### A target surface energy among films that contain magnesium

A surface energy of 0.331 J/m², within 0.080 J/m², is sought among 11 films that contain magnesium. Candidates are calculated one after another with PET-OMat-S+D3(BJ) in UPET. The mean nearest-neighbour distance of every candidate is known from earlier calculations. It is listed in the following table.

```
candidate,crystal structure,film,mean nearest-neighbour distance (Å)
MgSiN2(100),Pna2_1,10.6 Å,1.7805
MgCdSe2(11-20),P3m1,6.5 Å,2.5565
MgZn4Se4S(11-20),R3m,4.0 Å,2.3697
Mg2SiSnN4(100),I-4,7.1 Å,1.8585
Mg2CdO3(110),I4/mmm,4.4 Å,2.1218
Mg2Zn4Te3S3(010),Cm,18.5 Å,2.4154
Mg3Se2S(10-10),P-3m1,6.6 Å,2.4447
MgCdTe2(11-20),P3m1,4.5 Å,2.7566
MgCd4TeS4(100),I-4m2,4.3 Å,2.4795
MgZnSe2(11-20),P3m1,8.2 Å,2.4513
MgTi2O5(001),Cmcm,10.1 Å,1.8488
```

Earlier results for films that contain magnesium suggest a rule. A larger mean nearest-neighbour distance mostly comes with a lower surface energy. Candidates were chosen with this in mind. The search begins with MgZn4Se4S(11-20), which gives 0.467 J/m². The result is above the target. So the next candidate has a larger mean nearest-neighbour distance: Mg3Se2S(10-10), at 2.4447 Å. It gives 1.284 J/m². The result for Mg3Se2S(10-10) moved away from the target. This goes against the rule of thumb. The mean nearest-neighbour distance is not all that counts. The search continues. Since the result is too high, we choose a crystal with a larger mean nearest-neighbour distance. This is MgCdSe2(11-20), at 2.5565 Å. Its result is 0.520 J/m². The result is too high. The next crystal, MgCdTe2(11-20), has a larger mean nearest-neighbour distance of 2.7566 Å. It yields 0.363 J/m². This crystal is the one sought. The search needed four runs in total.